We are looking for a crystal among 13 crystals of space group Cm that contain carbon whose longitudinal speed of sound is 7.387 km/s, give or take 0.200 km/s. Each candidate is calculated separately with PET-OMAD-S in UPET. For every candidate, the mean atomic mass is known beforehand and listed here.

```
candidate   mean atomic mass (u)
CsRb3Pd2C4                    65
Si2SnC                        47
TiTa4NbC6                     78
Si4GePb2C5                    55
Si3Ge3SnC                     54
TiTa2Nb2C5                    66
TaNbCN                        75
Ti3Mo3C5                      45
Ta3NbCN3                      86
Si3Ge7C2                      51
Si8SnC3                       32
Si7GeC2                       29
VGaC2                         36
```

We can use a trend from earlier results here. For crystals of space group Cm that contain carbon, those with a higher mean atomic mass mostly have a lower longitudinal speed of sound.

1. First we calculate Si8SnC3 and get 8.187 km/s.
2. We are above the target. The next crystal, Ti3Mo3C5, has a higher mean atomic mass (45 u) and gives 7.625 km/s.
3. Fitting a straight line to the last two results gives a mean atomic mass of about 51 u. The best match left is Si3Ge7C2 (51 u), which comes out at 5.816 km/s.
4. A straight line through the last two results puts the target at a mean atomic mass of about 46 u. Among the remaining candidates, Si2SnC comes nearest (47 u), and it gives 5.839 km/s.

The search stops here with no hit. Judging from the results and the selection rule, the mean atomic mass of the wanted crystal should lie between 45 u and 47 u, and no candidate left on the list has a mean atomic mass in that window. For reference, the nearest value came from Ti3Mo3C5: 7.625 km/s.